**LaYAl2O6 (R32): finding the biaxial strain in the (0001) plane that gives a chosen minimum direct gap**

This section determines the biaxial strain in the (0001) plane at which LaYAl2O6 (R32) attains a minimum direct gap of 6.602 eV, with a tolerance of 0.010 eV. All runs use HSE06@PBE in GPAW. Before these calculations, the structures were relaxed with PBE. Only the settings -2.4, -1.6, -0.8 and 0 % can be computed.

The first run, at 0 %, gives 6.721 eV. The opening run sat at one end of the range of settings. Its value is too high. This leaves only the settings on one side. The search continues with −0.8 %, which yields 6.701 eV. The direction was right, but the step was too short. At −1.6 %, further along, the value is 6.600 eV. This value is close enough to the target of 6.602 eV. No further run is needed.